For Be2Cd3Se4S (I-4m2), we search for the biaxial strain in the (001) plane that brings the in-plane stress to −2.16 GPa within 0.20 GPa. Each run is a PBEsol calculation in VASP 6.6.1. We can run the calculation at -3, -1.5, +1.5 and +3 %, and at no other setting.

Our starting point is +3 %, which gives 1.90 GPa. The result so far is too high, and more stretching needs more tensile stress. On that basis the search continues with +1.5 %, which returns 0.99 GPa. Following a straight line through the last two runs leads to roughly −3.7 %. The closest available setting, −3 %, yields −2.29 GPa. This meets the target of −2.16 GPa within the tolerance, so no further runs are needed.